Among 14 crystals of space group P4/nmm that contain oxygen, one is sought whose lattice parameter a equals 3.84 Å to within 0.02 Å. Candidates are calculated in turn with rev-vdW-DF2, using Quantum ESPRESSO.

The candidates, together with their known mean atomic mass, are as follows:

| candidate | mean atomic mass (u) |
|---|---|
| ZnGeO2 | 43 |
| ZnPb2O3 | 88 |
| MgPbO2 | 66 |
| SnO | 67 |
| BaO | 77 |
| CdSnO2 | 66 |
| GeSnO2 | 56 |
| GePbO2 | 78 |
| ZnSn2O3 | 58 |
| GeO | 44 |
| MgGeO2 | 32 |
| CuSnO2 | 54 |
| BiBrO | 102 |
| CdPbO2 | 88 |

The selection is guided by a trend found earlier for crystals of space group P4/nmm that contain oxygen: those with a higher mean atomic mass tend to have a larger lattice parameter a.

CdPbO2 is calculated first and gives 4.14 Å. This is too high, so a crystal with a lower mean atomic mass is taken next: MgPbO2, whose mean atomic mass is 66 u. It gives 4.00 Å. Drawing a straight line through the last two points, one expects the target at a mean atomic mass of roughly 41 u. ZnGeO2, with 43 u, lies nearest to this and yields 3.79 Å. A straight line through the last two results places the target at a mean atomic mass of about 48 u. Of the remaining candidates, GeO comes nearest (44 u), and it gives 3.61 Å. The calculation for GeO does not follow the rule of thumb, as the result moves away from the target. Other factors besides the mean atomic mass are evidently involved, and further candidates are considered. Since the value is too low, ZnSn2O3 is calculated next, its mean atomic mass (58 u) being higher. The result is 3.89 Å. As the result exceeds the target, the next candidate should have a lower mean atomic mass. CuSnO2, with 54 u, gives 3.83 Å. The search thus ends with this crystal, whose value matches the target of 3.84 Å within the tolerance.